# Finding the biaxial strain in the (010) plane that gives Si3GeO8 (Cmmm) a chosen band gap

Calculations with PBEsol+D3(BJ), run in Quantum ESPRESSO 7.5, can tell us at which biaxial strain in the (010) plane the band gap of Si3GeO8 (Cmmm) comes to 3.997 eV, within a tolerance of 0.060 eV. These calculations start from structures that had already been relaxed, using PBE rather than the method applied here. The calculations can only be carried out at a fixed set of settings, namely -3, -1.5, 0, +1.5 and +3 %.

The first run, at 0 %, gives 3.542 eV. Since the result lies below the target and one run says nothing about the trend, a second run follows at +3 %. The result is 2.857 eV. Following a straight line through the latest two runs leads to roughly −2.0 %. At −1.5 %, the closest setting, the value is 3.869 eV. The result has moved toward the target but has not reached it, so we continue to −3 % and get 4.189 eV. The search ends without a match. Between −3 % and −1.5 %, which sit next to each other among the available settings, the result passes through 3.997 eV, but neither run lands close enough. Of the two, −1.5 % comes nearest, at 3.869 eV. Interpolating in a straight line suggests the target would be reached at about −2.1 %.

The table below lists every run described above, in the order in which it was carried out.

```json
[
  {"strain (%)": 0, "band gap (eV)": 3.542},
  {"strain (%)": 3, "band gap (eV)": 2.857},
  {"strain (%)": -1.5, "band gap (eV)": 3.869},
  {"strain (%)": -3, "band gap (eV)": 4.189}
]
```